The question was which thickness of a film with (11-20) faces gave Ga3As2P (P3m1) an ionisation energy of 5.808 eV, within 0.010 eV. It was answered with calculations using PBE0@PBE in GPAW. Before these calculations, the structures had been relaxed with PBEsol. The workflow allowed runs at 3.9, 5.9, 7.9 and 9.9 Å and at no other settings.

Starting at 5.9 Å, the calculated value was 5.869 eV.

The result was too high. With only one point, the direction was unknown, so 9.9 Å was tried next, and it gave 5.806 eV.

This met the tolerance, and no further runs were needed. In total, two runs were made.